The question here is the biaxial strain in the (001) plane at which Ge4TeSeS2 (Pm) attains a volume per atom of 24.04 Å³, within 0.05 Å³, and it is answered by calculations with rev-vdW-DF2 in Quantum ESPRESSO. Runs could be performed at -1, 0, +1 and +2 % and at no other settings.

At 0 %, the first run yields 23.69 Å³.

Here the value was too low, and stretching a crystal usually gives it more volume. The next setting chosen on that basis was +1 %, giving 24.03 Å³. That result is within the tolerance, and no further runs were needed.